Which of 13 crystals that contain aluminium has a minimum direct gap of 4.094 eV, within 0.200 eV? The minimum direct gap is calculated for one candidate at a time. The calculations use r2SCAN in GPAW. Before these calculations, the structures were relaxed. The method for that step was PBEsol.

The table below shows the known mean atomic mass of each candidate.

| candidate | structure | mean atomic mass (u) |
|---|---|---|
| Al2Ga2Sb3As | P-4m2 | 79.2 |
| Al4Sb3P | Cm | 63.0 |
| Sc2AlInO6 | P-6m2 | 32.8 |
| Al2GaN3 | P-3m1 | 27.6 |
| InAlSb2 | R3m | 96.3 |
| ScAl2InO6 | P-3m1 | 31.0 |
| AlGa3SbAs2P | Pm | 67.3 |
| AlNO4 | P2_1 | 17.5 |
| ScAl2GaN4 | P-42m | 28.1 |
| Lu2AlGaO6 | R3 | 54.3 |
| Al4GaP5 | Imm2 | 33.3 |
| Al2GaAs2P | P3m1 | 50.8 |
| ScAlGa2N4 | P-4m2 | 33.4 |

The choice is guided by earlier results. In crystals that contain aluminium, the mean atomic mass and the minimum direct gap mostly move in opposite directions. A higher mean atomic mass points to a smaller minimum direct gap.

1. First comes AlGa3SbAs2P. Its result is 0.894 eV.
2. Too low. The next candidate needs a lower mean atomic mass. That is Al2GaN3, at 27.6 u. Its result is 4.745 eV.
3. Use a straight line through the two latest results. It suggests a mean atomic mass of about 34.3 u. The nearest candidate left is ScAlGa2N4, at 33.4 u. It gives 3.103 eV.
4. A straight line through the last two results puts the target at a mean atomic mass of about 29.9 u. Among the crystals left, ScAl2InO6 comes nearest, at 31.0 u. It gives 3.800 eV.
5. This lies below the target. A lower mean atomic mass should help. ScAl2GaN4 is taken next, with a mean atomic mass of 28.1 u. The result is 3.999 eV.

ScAl2GaN4 gives 3.999 eV. This meets the target of 4.094 eV. The search took five runs.